Question: at which share of Se replaced by S does the entropy at 298 K of BeSe (zinc blende) reach 18.80 J/(K·mol of atoms), within 0.30 J/(K·mol of atoms)? Calculations with PET-OMAD-S in UPET 0.3.1 answer it. Runs can be made only at 0, 25, 50, 75 and 100 %. Settings in between cannot be run.

Start at 0 %. Result: 21.84 J/(K·mol of atoms). A value that is too high at an end setting leaves one direction open. The search takes that direction. 25 % gives 20.26 J/(K·mol of atoms). Draw a straight line through the last two results. It meets the target at roughly 48 %. Next run: 50 %, giving 18.64 J/(K·mol of atoms). That meets the tolerance, and the search stops after three runs.